The task is to find, among 12 crystals of space group P-6m2, a crystal whose elastic constant C44 is 58 GPa within 5 GPa. Calculations with SevenNet-l3i5 in SevenNet treat one candidate after another.

The candidates and their volumes per atom, as found in earlier calculations, are these:

```
candidate   volume per atom (Å³)
EuAl9NiPd                  18.21
ScGaIn2O6                  12.63
Ta2Nb3N5                   11.04
Ni2Pd                      12.55
Al5CuRu                    14.97
Zn3AsP                     20.61
Zr2Ta3NbN6                 11.20
Mo2AlC                     13.41
Y4As2S3                    25.73
Na2NbZnO4                  14.37
La3ScGe3                   28.17
NbMnFe4                    12.61
```

Among crystals of space group P-6m2, a larger volume per atom has mostly gone with a lower elastic constant C44 in earlier results, and the search uses this.

1. The calculation for La3ScGe3, the first candidate, gives 37 GPa.
2. Since the value falls short of the target, Y4As2S3 follows, with a smaller volume per atom of 25.73 Å³. It yields 22 GPa.
3. For Y4As2S3 the value went the wrong way, although the rule of thumb suggested otherwise. The volume per atom alone does not decide the outcome. To raise the result, we choose EuAl9NiPd, whose volume per atom of 18.21 Å³ is smaller. The calculation gives 28 GPa.
4. The last value is too low. A smaller volume per atom points to Al5CuRu, at 14.97 Å³, which gives 30 GPa.
5. This is too low, so a crystal with a smaller volume per atom is next: Ni2Pd, with 12.55 Å³. It gives 56 GPa.

With a value this close to the target of 58 GPa, this crystal is the answer, found after five runs.